This section searches 10 crystals that contain bismuth for one with a formation energy of 0.11 eV/atom, within 0.01 eV/atom, calculating one candidate at a time with PBEsol in VASP 6.6.1. The following table lists the known mean atomic mass of every candidate.

| candidate | structure | mean atomic mass (u) |
|---|---|---|
| Sr2NbBiTe6 | P-3m1 | 124.3 |
| LiMnBi2 | P4/nmm | 120.0 |
| Mg3Bi2 | Pn-3m | 98.2 |
| AuPdBi8 | C222 | 197.5 |
| Al5In3Bi2Sb4P2 | Cm | 90.4 |
| CuSnBi2 | Pm | 150.1 |
| HfAlTlBi2 | P-4m2 | 165.6 |
| CuBiS2 | R3m | 84.2 |
| MgNiBi | half-Heusler | 97.3 |
| BiSbTe3 | Immm | 142.7 |

In earlier results for crystals that contain bismuth, those with a higher mean atomic mass were mostly the ones with a higher formation energy. This is used to pick the next candidate. First comes MgNiBi, whose formation energy comes out as −0.23 eV/atom. For CuSnBi2, chosen for its higher mean atomic mass of 150.1 u after a result that was too low, the calculation gives 0.11 eV/atom. That is close enough to 0.11 eV/atom, so the search stops after two runs.